Worked exercise: using PET-OMAD-S in UPET, determine the share of W replaced by Mo for which the shear modulus of W3Si5Ge (Cm) equals 163 GPa to within 1 GPa. We are restricted to the settings 0, 33.3, 66.7 and 100 %, since runs are possible at these and at no others.

We begin at 33.3 % and obtain 159 GPa.

The value is below the target. One run alone does not show the direction to move in, so we try 66.7 % next and obtain 156 GPa.

This was a step in the wrong direction. A run at 0 %, on the other side, returns 163 GPa.

That result is close enough to the target of 163 GPa, and the search ends after three runs.